The question here is which of 12 crystals that contain mercury reaches a density of 6.53 g/cm³, give or take 0.10 g/cm³. We calculated the density one candidate at a time, using PET-MAD-S 1.6 in UPET.

To guide the search, the table shows the known mean atomic mass of each candidate.

\begin{tabular}{lr}
\hline
candidate & mean atomic mass (u) \\
\hline
Cd4HgS5 (P3m1) & 81.1 \\
Mg3Hg2S5 (I-4m2) & 63.4 \\
Cd2HgSeS2 (I-4m2) & 94.8 \\
Mg2ZnHgTe3S (Pmm2) & 91.2 \\
Zn3Hg2Se2S3 (R3m) & 85.1 \\
Hg2TeSe (R3m) & 151.9 \\
GaHgSe2 (I4/mcm) & 107.1 \\
Hg3Se2S (P-3m1) & 132.0 \\
Ca4Li2CdHg (R-3m) & 60.9 \\
HgCdTe2 (Pmn2\_1) & 142.1 \\
HgSnPbSe3 (P3m1) & 127.2 \\
Be3CdHgSe5 (Imm2) & 73.5 \\
\hline
\end{tabular}

To pick candidates, we used a trend from earlier results for crystals that contain mercury. There, a higher mean atomic mass mostly comes with a higher density.

We started with Ca4Li2CdHg, which gives 3.61 g/cm³. The result is too low. GaHgSe2, with a mean atomic mass of 107.1 u, is a candidate with a higher mean atomic mass, and it gives 7.20 g/cm³. Following a straight line through the last two points, the target should be at a mean atomic mass of roughly 98.5 u. Cd2HgSeS2 (94.8 u) is the closest remaining candidate, and it gives 5.88 g/cm³. That is where we had to stop. Our results and the search rule point to a mean atomic mass somewhere between 94.8 u and 107.1 u, and none of the candidates left on the list sits in that range. Cd2HgSeS2 came closest, with 5.88 g/cm³.